Our goal is a band gap of 0.76 eV, within 0.06 eV, among 9 crystals that contain indium. We compute the band gap of one candidate after another with PBEsol in GPAW 26.7.0. All structures here are relaxed beforehand with PBE.

Below we list the mean atomic mass of the candidates, known beforehand.

| candidate | mean atomic mass (u) |
|---|---|
| MgZnIn4O8 (F-43m) | 48 |
| Al3Ga2InP6 (Cm) | 43 |
| InBSbAs (Pmm2) | 81 |
| In8As3P5 (Pm) | 81 |
| Al3GaIn2N6 (Cm) | 39 |
| InB3O6 (C2) | 24 |
| In2Au (P4/nmm) | 142 |
| LiInSe2 (R-3m) | 70 |
| ScIn2BN4 (Pm) | 43 |

For crystals that contain indium, earlier results link a higher mean atomic mass to a smaller band gap in most cases. We let this steer the search.

The first candidate is Al3GaIn2N6. It gives 1.36 eV. The value is too high. Next comes LiInSe2, whose mean atomic mass of 70 u is higher, and it gives 0.75 eV. The result lies within the tolerance of the target, which makes this the crystal we seek.